The question here is at which shear strain between [010] and [001] the mean nearest-neighbour distance of Ni3Pd2PtSi3 (Amm2) reaches 2.353 Å, within 0.001 Å. We answer it with calculations using MACE-MPA-0 in MACE. Results can be looked up for the settings 0, +1.12, +2.25 and +3.38 %, but not for any intermediate setting.

At 0 %, the first run gives 2.362 Å. With the first run at the edge of the range and its value too high, there is just one direction left. We continue with +2.25 % and obtain 2.356 Å. From a linear estimate based on the last two runs, the target should lie at about +3.4 %. Running at +3.38 %, the closest available setting, gives 2.353 Å. With this result the target of 2.353 Å is met, and the search ends.